# Search over biaxial strain in the (001) plane for a given density of TiN (rock salt)

The aim of this series of runs is to find the biaxial strain in the (001) plane at which the density of TiN (rock salt) reaches 5.471 g/cm³, within 0.010 g/cm³. Each run is a PET-MAD-S 1.6 calculation in UPET. Runs can be carried out at -1, 0, +1 and +2 % and at no other settings.

A first calculation at +2 % returns 5.216 g/cm³. The value so far was too low, and since stretching a crystal usually lowers its density, the search moved to +1 %, which gave 5.300 g/cm³. Drawing a straight line through the two most recent results puts the target at about -1.0 %. The closest setting that can be used is -1 %, which gives 5.474 g/cm³. With this the search was complete, since the result is within the tolerance.

For reference, the following table gives each of these runs in the sequence in which they were performed.

| strain (%) | density (g/cm³) |
|---|---|
| 2 | 5.216 |
| 1 | 5.300 |
| -1 | 5.474 |